Among 9 crystals that contain tellurium, one with a longitudinal speed of sound within 0.04 km/s of 3.91 km/s is sought. Calculations with PET-MAD-S 1.6 in UPET are run for one candidate at a time.

The following table lists the known mean atomic mass of each candidate.

```
candidate   structure  mean atomic mass (u)
HgTe        rock salt                 164.1
MgZn2Te2Se       P3m1                  81.5
RbTe2Se6         R-3m                  90.5
Ga2Cu2TeS3         C2                  61.3
BaMo3Te3       P6_3/m                 115.4
Cd8Te4Se3S       P3m1                 104.9
HgGeTe2          R-3m                 132.1
HgZnTe2           R3m                 130.3
ZnCd3Te3Se        R3m                 108.0
```

Among crystals that contain tellurium, a higher mean atomic mass has mostly gone with a lower longitudinal speed of sound in earlier results, and the search uses this as a guide.

The first candidate is ZnCd3Te3Se, and its longitudinal speed of sound comes out as 3.27 km/s.

The result falls short of the target. Moving to a lower mean atomic mass, the next candidate is MgZn2Te2Se (81.5 u), which gives 3.89 km/s.

The search ends here, since this crystal meets the target of 3.91 km/s.